# PtSi (Pnma): setting the volume per atom by biaxial strain in the (001) plane

The question is which biaxial strain in the (001) plane brings the volume per atom of PtSi (Pnma) to 14.77 Å³, within 0.03 Å³. Calculations with PET-OMat-S in UPET 0.3.1 answer it. Runs are possible only at -3.6, -2.4, -1.2 and 0 %.

The first run, at 0 %, gives 15.31 Å³.

The value so far is too high. It is known that stretching a crystal usually gives it more volume. This points to -2.4 %. The run there gave 14.93 Å³.

Fitting a straight line to the last two points puts the target at about -3.4 %. The run at -3.6 %, the nearest option, gives 14.78 Å³.

The result lies within the tolerance. No further runs are needed.